Here, PET-OMAD-S calculations in UPET locate the biaxial strain in the (001) plane that gives SiO2 (C2) a mean nearest-neighbour distance of 1.6173 Å to within 0.0005 Å. Only the settings -2, -1, 0, +1 and +2 % are available for this search.

The search begins at 0 %, which yields 1.6220 Å.

The current value is too high. It is known that stretching a crystal usually moves its atoms apart. This points the search to -1 %, and the run there gives 1.6197 Å.

By a linear estimate from the last two runs, the target lies at about -2.0 %. At the nearest setting, -2 %, the result is 1.6176 Å.

With this result inside the tolerance, the search concludes after three runs.

The table that follows collects the runs described above in chronological order.

```json
[
  {"strain (%)": 0, "mean nearest-neighbour distance (Å)": 1.6220},
  {"strain (%)": -1, "mean nearest-neighbour distance (Å)": 1.6197},
  {"strain (%)": -2, "mean nearest-neighbour distance (Å)": 1.6176}
]
```